The transverse strain of Pt (hcp) as a function of strain along [0001] under uniaxial stress: locating the target

We want the strain along [0001] under uniaxial stress at which the transverse strain of Pt (hcp) comes to 0.505 %, give or take 0.050 %, and we are finding it with MACE-MPA-0 in MACE 0.3.16. The available settings are -1.5, -0.75, +0.75 and +1.5 %, and nothing in between can be run.

The first run, at +1.5 %, gives -0.442 %.

So far the result is too low. Since a crystal that is stretched in one direction usually shrinks across it, we moved to +0.75 % next, and that gave -0.228 %.

A straight line through the last two runs reaches the target at about -1.82 %. The nearest setting we can use is -1.5 %, which gives 0.510 %.

This is close enough to the target of 0.505 %, and we stop after three runs.